This search targets a mean nearest-neighbour distance of 1.9060 Å, within 0.0010 Å, for Al2CoO4 (spinel), varying the biaxial strain in the (001) plane. All runs use PBEsol in the unnamed code. Calculations are available only at the following settings: 0, +1.2, +2.4 and +3.6 %.

A first calculation at 0 % gives 1.9197 Å. The first run used the extreme setting at one end of the available range, and its value was already too high. Only settings on one side of it could therefore bring the value down, and the next run used +1.2 %, which gave 1.9141 Å. Linear estimation from the last two runs places the target near +2.9 %. The closest available setting, +2.4 %, gives 1.9085 Å. Not far enough yet, though in the right direction. At +3.6 %, further along, the result is 1.9030 Å. The target of 1.9060 Å falls between the results for +2.4 % and +3.6 %, which are neighbouring settings. Both results miss it by more than the tolerance. The nearest is +2.4 %, which gives 1.9085 Å. On a straight line between the two, the target corresponds to roughly +2.9 %.